**The effective electron mass of crystals of space group P-4m2: a search for a target value**

We have 9 crystals of space group P-4m2. We want one with an effective electron mass of 0.308 mₑ, give or take 0.010 mₑ. Each candidate is calculated in turn, using LDA in PySCF. Before these calculations, each structure was relaxed with PBEsol. The table below lists the minimum direct gap for each candidate. These values come from earlier calculations.

| candidate | minimum direct gap (eV) |
|---|---|
| Al4AsP3 | 1.4 |
| Ga2AsP | 0.9 |
| GaAlN2 | 2.9 |
| YAlN2 | 2.1 |
| Al4Sb3As | 0.9 |
| Al2AsP | 1.4 |
| AlBN2 | 3.0 |
| Al3GaSb2As2 | 0.7 |
| B2SbP | 0.7 |

Among crystals of space group P-4m2, a larger minimum direct gap mostly goes with a larger effective electron mass. This guides our choice.

Our first calculation is for Al4Sb3As. It gives 0.147 mₑ. To bring the value up, the next candidate has a larger minimum direct gap: YAlN2 (2.1 eV). The result is 0.355 mₑ. Above the target, so the next candidate should have a smaller minimum direct gap. Al4AsP3, at 1.4 eV, gives 0.310 mₑ. This crystal meets the target, 0.308 mₑ, and we stop after three runs.